**Adjusting share of Hf replaced by Zr to reach a set lattice parameter a for Hf4CN3 (R-3m)**

The lattice parameter a of Hf4CN3 (R-3m) is to be brought to 5.6074 Å (tolerance 0.0030 Å) by varying the share of Hf replaced by Zr. Each run uses PET-OMAD-S in UPET 0.3.1. The calculations can be done at 0, 37.5, 62.5, 87.5 and 100 % and at no other settings.

The first calculation, at 100 %, yields 5.6127 Å. The starting setting was the end of the available range, and its value was too high. The search can move in one direction only. Next: 87.5 %, giving 5.6060 Å.

The target was 5.6074 Å, and this result is within tolerance. Done. Interpolation between runs puts exactly 5.6074 Å at about 90.1 %.